Among 15 crystals that contain oxygen, we look for one whose density is 7.9 g/cm³, give or take 0.2 g/cm³, using PBE in VASP 6.6.1 to calculate one candidate after another.

We already have the mean atomic mass of each crystal, as listed here.

| candidate | structure | mean atomic mass (u) |
|---|---|---|
| CsKNClO8 | I-4m2 | 29.1 |
| TiGeO4 | Cmmm | 30.7 |
| MgSiO3 | R3c | 20.1 |
| RbLi3O2 | P-3m1 | 23.0 |
| VWO5 | Pmn2_1 | 45.0 |
| BaSrCu4B4O12 | I422 | 32.5 |
| CrBiO3 | R32 | 61.8 |
| HfSnPb2O6 | Pmm2 | 80.8 |
| GaFeO3 | cubic perovskite | 34.7 |
| LuNbO4 | Cmmm | 55.3 |
| MgZnO2 | P4/mmm | 30.4 |
| TaNbH2O6 | R3 | 37.2 |
| In2Ag5AuO4 | Pm | 85.8 |
| NdBi2BrO4 | P4/mmm | 88.3 |
| LaAl2BiO6 | R3 | 49.8 |

Within crystals that contain oxygen, earlier results link a higher mean atomic mass to a higher density in most cases. That link steers the choice. First up is LaAl2BiO6, which gives 7.4 g/cm³. The value falls short, which calls for a higher mean atomic mass. Next comes LuNbO4, with 55.3 u, and it yields 7.0 g/cm³. The value for LuNbO4 moves the wrong way, showing that more than mean atomic mass matters. The search carries on. Since the result is too low, the search turns to CrBiO3, whose mean atomic mass is higher at 61.8 u. Its result is 7.8 g/cm³. This is the crystal the search was looking for, found after three runs.